## Finding the right biaxial strain in the (0001) plane for a chosen volume per atom in NaCoO2 (R-3m)

We look for the biaxial strain in the (0001) plane that gives NaCoO2 (R-3m) a volume per atom of 9.537 Å³, within 0.030 Å³. Each run is an r2SCAN calculation in VASP. Runs were possible at a fixed set of settings only. These were -2, -1, 0, +1 and +2 %.

We start at −1 %. The result is 9.149 Å³. The search tries +1 % next and gets 9.404 Å³. The reason for this choice is simple. The value was too low, and stretching a crystal usually gives it more volume.

Draw a straight line through the last two points. It reaches the target near +2.0 %. At +2 %, the nearest option, the result is 9.530 Å³. This is close enough to the target of 9.537 Å³. The search stops after three runs.

The table below lists every run described above, in the order they were made.

```
strain (%)  volume per atom (Å³)
−1                         9.149
1                          9.404
2                          9.530
```